Let's find the strain along [110] under uniaxial stress at which the density of ZrPtGe (half-Heusler) hits 10.399 g/cm³, within 0.005 g/cm³. We use GPAW 26.7.0 with PBEsol for each run. The settings we can run are -3, -2, -1 and 0 %, and those are the only ones available to us.

Starting at 0 %, we get 10.359 g/cm³. The value so far is too low. We know that stretching a crystal usually lowers its density, so the next setting should be on the side this points to. That is −2 %, and it gives 10.434 g/cm³. From the last two runs, a linear estimate says about −1.1 %. We go to −1 %, as close as we can get, and the result is 10.397 g/cm³. Close enough, so no further runs are needed.